## Setting the density of AlAsO4 (I-4) through the choice of biaxial strain in the (001) plane

We look for the biaxial strain in the (001) plane that brings the density of AlAsO4 (I-4) to 2.71 g/cm³, to within 0.01 g/cm³, with PBE calculations run in CP2K 2026.2. The available settings are -1.6, -0.8, 0, +0.8 and +1.6 %, and no others.

We start at 0 % and obtain 2.77 g/cm³. The value so far is too high. Since stretching a crystal usually lowers its density, the next setting is +0.8 %, which gives 2.74 g/cm³. A straight line through the last two runs reaches the target near +1.60 %. The nearest available setting is +1.6 %, which gives 2.71 g/cm³. That meets the target 2.71 g/cm³ within the tolerance. Search complete after three runs.